The search covers 10 crystals that contain chlorine and looks for a volume per atom of 23.02 Å³ within 0.40 Å³. Each candidate is calculated in turn with rVV10 in the unnamed plane-wave code.

Each candidate is listed with its known mean atomic mass:

```
candidate    structure  mean atomic mass (u)
Ru2Br3Cl3         Amm2                 68.53
Hg3Bi2S2Cl8       C2/m                 91.16
Mg2FeBr5Cl        P3m1                 59.94
InAgTcCl6           R3                 59.15
Cu2SnCl6           R-3                 50.94
MnCl3           P3_212                 40.32
H15C7N2ClO4         P1                  7.82
Sc2CCl2          P-3m1                 34.56
AlCl3              R-3                 33.33
HfPbCl6           Pmma                 74.80
```

Earlier results for crystals that contain chlorine indicate that those with a higher mean atomic mass mostly have a larger volume per atom, and the search uses this.

Starting with HfPbCl6, the result is 27.68 Å³.

Too high. A candidate with a lower mean atomic mass is next, Cu2SnCl6 (50.94 u), which gives 23.38 Å³.

The crystal therefore meets the target 23.02 Å³, which completes the search.